We search among 10 crystals that contain silicon for one with a phonon-limited resistivity at 300 K of 33 μΩ cm within 1 μΩ cm, computing one candidate at a time with r2SCAN in the unnamed code. We take the Fermi velocity of each candidate from earlier calculations and collect it in the table below.

| candidate | structure | mean Fermi velocity (×10⁵ m/s) |
|---|---|---|
| CoSi2 | fluorite | 7.89 |
| SrSi2 | CdI2 type | 6.44 |
| Ni2Si | I4/mmm | 6.07 |
| ZrNbSi | P3m1 | 4.70 |
| TaSiC2 | R-3m | 6.95 |
| ZrHfSiGe | P4/mmm | 4.53 |
| NiSi2 | fluorite | 6.62 |
| La2SiGe | Amm2 | 3.12 |
| Ni2SiGe | Pmm2 | 6.12 |
| Cu3Si | I4/mmm | 9.47 |

Among crystals that contain silicon, a higher Fermi velocity has mostly gone together with a lower phonon-limited resistivity at 300 K in earlier results, and the search makes use of this. The first candidate is CoSi2, and its phonon-limited resistivity at 300 K comes out as 9 μΩ cm. Since the result is too low, we go to a lower Fermi velocity: Ni2Si, at 6.07 ×10⁵ m/s, gives 5 μΩ cm. The rule of thumb fails for Ni2Si, so more than the Fermi velocity matters here. We go on with the search. Since the result is too low, we go to a lower Fermi velocity: La2SiGe, at 3.12 ×10⁵ m/s, gives 65 μΩ cm. The last two results define a line that meets the target at a Fermi velocity of roughly 4.69 ×10⁵ m/s. We choose ZrNbSi, with 4.70 ×10⁵ m/s, and get 24 μΩ cm. A linear estimate from the last two results places the target near a Fermi velocity of 4.35 ×10⁵ m/s. We take ZrHfSiGe, the closest remaining candidate at 4.53 ×10⁵ m/s, and obtain 33 μΩ cm. With its value inside the tolerance around the target of 33 μΩ cm, this crystal completes the search after five runs.